### Crystals that contain niobium with a chosen mean nearest-neighbour distance

This entry searches 12 crystals that contain niobium for one with a mean nearest-neighbour distance of 2.2251 Å, within 0.0400 Å. Each candidate is calculated in turn with r2SCAN in the unnamed code. The mean atomic mass of each candidate is already known and listed below.

```
candidate       structure  mean atomic mass (u)
Ba2ZrNbO6           Fm-3m                    55
Ta3Nb              P4/mmm                   159
HfNb2VN4            P-6m2                    59
Nb2WCN2             P-6m2                    68
Nb3W               P4/mmm                   116
Mg2HfNbO6          P4/mmm                    42
BaMg3Nb2Al2O12       I4mm                    32
NbC                P6_3mc                    52
Nb3Al               Pm-3n                    76
Ta2NbPO10            Pmm2                    46
NbAlCu2            P4/mmm                    62
NbWMo                P3m1                   124
```

As a guide, earlier results show that crystals that contain niobium with a higher mean atomic mass mostly have a larger mean nearest-neighbour distance.

Starting with Mg2HfNbO6, the calculation gives 2.1453 Å.

Too low. Moving to a higher mean atomic mass, the next choice is NbC (52 u), which yields 2.0817 Å.

With NbC, the result went the wrong way. The mean atomic mass alone does not decide the outcome, and the search carries on. Since the result is below the target, a crystal with a higher mean atomic mass comes next. Nb2WCN2, at 68 u, gives 2.1867 Å.

This is the crystal that was being looked for, so the search ends here.